It is to be determined which of 10 crystals of space group P6_3/mmc that contain oxygen reaches an electronic permittivity of 3.1, with a tolerance of 0.2. The calculations are run one candidate at a time in VASP, with LDA. For reference, band gap is listed below for all candidates, taken from calculations made earlier.

```
candidate  band gap (eV)
GaCuO2               1.2
MgO                  3.5
LiInO2               1.9
NaTaO2               1.5
LiO                  2.2
GaAgO2               0.9
LiScO2               3.8
LiTaO2               1.9
SrO                  2.6
LiGaO2               2.9
```

Previous calculations on crystals of space group P6_3/mmc that contain oxygen mostly show a lower electronic permittivity for those with a larger band gap. The search was guided accordingly.

GaAgO2 is calculated first, and its electronic permittivity comes out as 6.3. The result is above the target. SrO, whose band gap is larger (2.6 eV), is calculated next, and 3.5 is obtained. Fitting a straight line to the last two results gives a band gap of about 2.8 eV. So LiGaO2 is next, at 2.9 eV. Its result is 3.5. The value lies above the target, and a candidate with a larger band gap is taken: MgO (3.5 eV), which gives 2.9. The search is complete at this point. The crystal sought is this one, found after four runs.